Among 13 crystals of space group Amm2, we seek one whose maximum zone-centre phonon frequency without LO shift is 284 cm⁻¹ within 20 cm⁻¹, calculating candidates one by one with PBEsol in the unnamed plane-wave code. The following table collects the mean nearest-neighbour distance of each candidate from earlier calculations.

| candidate | mean nearest-neighbour distance (Å) |
|---|---|
| TaWSi2Ge2 | 2.6681 |
| ZrW2MoN2 | 2.0568 |
| Y2Mn2AlSb | 2.7354 |
| Mo2Si3Ge | 2.5978 |
| HfTi3N2 | 2.0893 |
| TiW2CN2 | 2.1486 |
| Al2Ga2SbN3 | 1.9972 |
| Al4CoNiPt2 | 2.5104 |
| AlGa2InP4 | 2.3812 |
| ScZrGa2Ge2 | 2.7752 |
| Al2In2BiP3 | 2.4745 |
| ScPb2SbO6 | 2.0793 |
| ZrGeO3 | 1.9443 |

Among crystals of space group Amm2, a larger mean nearest-neighbour distance mostly goes with a lower maximum zone-centre phonon frequency without LO shift, according to earlier results. The search uses this trend to pick the next candidate.

For TaWSi2Ge2, the first candidate, the result is 355 cm⁻¹. With the result above the target, the search moves to a larger mean nearest-neighbour distance and takes ScZrGa2Ge2 (2.7752 Å), which gives 281 cm⁻¹. This crystal meets the target of 284 cm⁻¹, so the search ends after two runs.